For Sr2TiNbO6 (P4/mmm), we want the biaxial strain in the (100) plane at which its volume per atom equals 12.98 Å³ within 0.02 Å³. Runs with r2SCAN in VASP settle this. Calculations were possible only at 0, +0.8, +1.6 and +2.4 %.

At 0 %, the first calculation gives 12.60 Å³.

The value so far is too low. Since stretching a crystal usually gives it more volume, the next setting should lie on the side that corrects this, so we try +1.6 %, which gives 12.86 Å³.

Going by a straight line through the last two runs, the target lies at about +2.34 %. So the next run is at +2.4 %, the nearest possible setting, which gives 12.99 Å³.

That is close enough to the target of 12.98 Å³, and the search stops after three runs.